At which pressure does BaSnO3 (R-3) have a minimum direct gap of 3.343 eV, within 0.020 eV? This is determined with PBEsol calculations in VASP 6.6.1. The available settings are limited to 0, 5, 10, 15 and 20 GPa. No other values can be run.

The search begins at 20 GPa, with a result of 3.508 eV. The first run already used a setting at the end of the range, and its value came out too high. That leaves only the settings on one side of it, so the next run uses 15 GPa. It gives 3.401 eV.

A straight-line estimate gives about 12.3 GPa. The nearest setting, 10 GPa, yields 3.331 eV. The target is met within the tolerance, which ends the search.